**Finding the biaxial strain in the (11-20) plane at which SiSn (R-3m) reaches a target density**

The task is to find the biaxial strain in the (11-20) plane at which SiSn (R-3m) has a density of 4.378 g/cm³, to within 0.010 g/cm³. Each run uses PBE in CP2K. Runs can only be done at -1, 0, +1 and +2 %. Nothing in between is available.

At 0 %, the first calculation yields 4.340 g/cm³. The value so far is too low. Since stretching a crystal usually lowers its density, the next run moves to -1 %, which gives 4.407 g/cm³. Settings -1 % and 0 % are neighbours, and their results enclose 4.378 g/cm³. Both miss the tolerance. The best available choice is -1 %, giving 4.407 g/cm³, while a straight line between the two results crosses the target at about -0.6 %.